### Finding the biaxial strain in the (001) plane that gives AgBi2S3Cl (P2_1/m) the desired minimum direct gap

This section follows a search for the biaxial strain in the (001) plane that brings the minimum direct gap of AgBi2S3Cl (P2_1/m) to 1.253 eV, with a tolerance of 0.010 eV, based on PBEsol runs in PySCF. Runs are available at -2, -1, 0, +1 and +2 % and at no other settings, which means the setting in question can only be one of these.

A first calculation at +1 % yields 1.138 eV.

The result falls short of the target, and a second point is needed to tell which way to move. At 0 %, the value is 1.188 eV.

A straight line through the last two runs reaches the target at about -1.3 %, so the nearest available setting, -1 %, is taken next and gives 1.256 eV.

Since the value is within the tolerance, the search ends at this run, having used three runs in total.